This search looks for the strain along [001] under uniaxial stress that brings the volume per atom of HfO2 (P4_2/nmc) to 11.184 Å³ within 0.009 Å³. All runs use PBE in VASP 6.6.1. The available settings were limited to -1, -0.5, 0, +0.5 and +1 %.

The search begins at +1 %, with a result of 11.315 Å³.

The value so far is too high. Since stretching a crystal usually gives it more volume, the next setting is +0.5 %, which gives 11.269 Å³.

Drawing a straight line through the last two results puts the target at about -0.42 %. Of the available settings, -0.5 % is nearest, and it gives 11.178 Å³.

Here the target of 11.184 Å³ is met within the tolerance, after three runs in total.